Among 15 crystals of space group R3m that contain tin, we look for one with an elastic constant C12 of 51.9 GPa, within 4.0 GPa, calculating each candidate separately with PET-OMAD-S in UPET. Earlier calculations give the mean nearest-neighbour distance for every candidate, as shown in the table.

| candidate | mean nearest-neighbour distance (Å) |
|---|---|
| CdSnN2 | 2.086 |
| Si5Sn2 | 2.431 |
| Sn2Pb5Se2S5 | 2.943 |
| Si8GeSn | 2.377 |
| AgAuSn | 2.827 |
| Zn3Pt3Sn2 | 2.587 |
| GeSn4C5 | 1.970 |
| ZnSnAsN | 2.160 |
| Si6SnPb | 2.442 |
| SiGe4SnN8 | 1.929 |
| MgSnTeSe | 2.887 |
| HgSnTeS | 2.714 |
| NbSnC2 | 2.101 |
| Cd2SnPb2Se5 | 2.916 |
| Ge5Sn2Pb3 | 2.685 |

Earlier results indicate that, for crystals of space group R3m that contain tin, the elastic constant C12 is mostly lower where the mean nearest-neighbour distance is larger. The choice of candidates follows this pattern.

The first candidate is MgSnTeSe, and its elastic constant C12 comes out as 30.6 GPa.

The value falls short of the target, so the next choice is HgSnTeS, whose mean nearest-neighbour distance is smaller at 2.714 Å. Its result is 27.2 GPa.

Contrary to the rule of thumb, HgSnTeS took the value further from the target. The mean nearest-neighbour distance is clearly not all that counts, and the search continues. To bring the value up, the search moves to a smaller mean nearest-neighbour distance. With 2.442 Å, Si6SnPb is chosen, and it gives 49.2 GPa.

That matches the target of 51.9 GPa, so this is the crystal that was sought.